**On the choice of share of Ge replaced by Sn that gives GeSe2 (I-42d) a desired band gap**

We ask what share of Ge replaced by Sn brings the band gap of GeSe2 (I-42d) to 1.37 eV, allowing a deviation of 0.02 eV. The answer is sought through calculations with PBEsol+D3(BJ) in GPAW. Before these calculations were made, the structures had been relaxed with a different method, PBEsol. Runs are possible at no settings other than 0, 25, 50, 75 and 100 %, so the question can be answered only to within the spacing of this set.

Starting at 100 %, one obtains 1.00 eV. The search began at an end of the available settings, where the result proved too low. With every remaining option on the opposite side, the natural next step was 75 %, and it produced 1.11 eV.

The last two runs, joined by a straight line, suggest that the target is reached at about 16 %. We therefore take 25 %, the nearest setting, and obtain 1.26 eV. Since the last step moved towards the target without reaching it, the setting is carried on to 0 %, which yields 1.36 eV. The value is within the tolerance, so the search stops at this point.